Calculations with r2SCAN in VASP 6.6.1 are used to find out at which biaxial strain in the (0001) plane the density of SrAu2 (P6/mmm) equals 10.539 g/cm³, to within 0.005 g/cm³. No run can be made at settings other than -1.5, -1, -0.5 and 0 %.

Starting at 0 %, the calculation returns 10.463 g/cm³.

Because stretching a crystal usually lowers its density, and the value so far is too low, the workflow moves to −0.5 %. This run gives 10.507 g/cm³.

A straight line through the last two runs reaches the target at about −0.86 %. The nearest available setting is −1 %, which gives 10.542 g/cm³.

The search is complete after three runs, because this value is within the tolerance.

The table below lists every run described above, in the order in which it was made.

| strain (%) | density (g/cm³) |
|---|---|
| 0 | 10.463 |
| −0.5 | 10.507 |
| −1 | 10.542 |